You wanted to know at which biaxial strain in the (001) plane Si3Ge (P2/m) has a minimum direct gap of 0.534 eV, to within 0.010 eV. I ran r2SCAN in VASP at several settings to find out. Keep in mind that the calculations can only be done at 0, +0.8, +1.6 and +2.4 %.

At 0 %, the first result was 0.620 eV. After the first result came back too high at an end of the range, the search could only go one way. +1.6 % was next in line and returned 0.449 eV.

Going by a straight line through the last two points, about +0.80 % should hit the target. The nearest setting, +0.8 %, gave 0.529 eV. This lands close enough to the target of 0.534 eV, and the search ended after three runs.